## Finding the strain along [001] under uniaxial stress at which GaSb (zinc blende) reaches a target mean nearest-neighbour distance

For GaSb (zinc blende), we searched for the strain along [001] under uniaxial stress yielding a mean nearest-neighbour distance of 2.6885 Å within 0.0004 Å, with each run calculated at the MACE-MPA-0 level in MACE. Runs can be carried out only at 0, +1, +2 and +3 %, with no intermediate settings.

At +2 %, the initial run returns 2.6914 Å. So far the value is too high. It is known that stretching a crystal usually moves its atoms apart, and the search therefore continues with 0 %, for which we obtain 2.6861 Å. The linear estimate based on the last two runs is about +0.9 %, and the closest setting that can be used, +1 %, gives 2.6886 Å. The value is within the tolerance, which ends the search.